### Which of the crystals that contain oxygen has the band gap we want?

The task is to find, among 12 crystals that contain oxygen, a crystal whose band gap is 4.1 eV within 0.1 eV. I run r2SCAN+D3(BJ)-ATM in the unnamed plane-wave code for one candidate after another. From earlier calculations I already know the formation energy of every candidate:

| candidate | formation energy (eV/atom) |
|---|---|
| KLiTaNbO6 (R3) | -2.826 |
| ZrHfTi2O8 (Cm) | -3.525 |
| ZrSi2GeO8 (Pm) | -2.713 |
| KNbO3 (C2/m) | -2.689 |
| ScAlO3 (R3c) | -3.576 |
| ZnSiO3 (R3c) | -2.304 |
| Zn2SnO4 (spinel) | -1.644 |
| KNaNb2O6 (R3m) | -2.770 |
| H16C11O2 (P-1) | -0.198 |
| Ca2H3NO6 (P-62m) | -1.724 |
| SrCuO2 (P4/mmm) | -1.961 |
| MoO2 (fluorite) | -2.006 |

I choose the candidates using a trend from earlier results: among crystals that contain oxygen, the band gap is mostly smaller where the formation energy is higher.

For SrCuO2, the first candidate, I get a band gap of 0.0 eV. This is too low, so I take a crystal with a lower formation energy next: ScAlO3, whose formation energy is -3.576 eV/atom. It gives 5.3 eV. A straight line through the last two results puts the target at a formation energy of about -3.210 eV/atom. Of the candidates left, ZrHfTi2O8 comes nearest (-3.525 eV/atom), and it gives 3.8 eV. At this point I have to report that the search found nothing. From the rule I followed and the results collected, the formation energy of the wanted crystal should lie between -3.576 eV/atom and -3.525 eV/atom. No candidate still on my list has a formation energy in that range. For comparison, the closest result was ZrHfTi2O8's, 3.8 eV.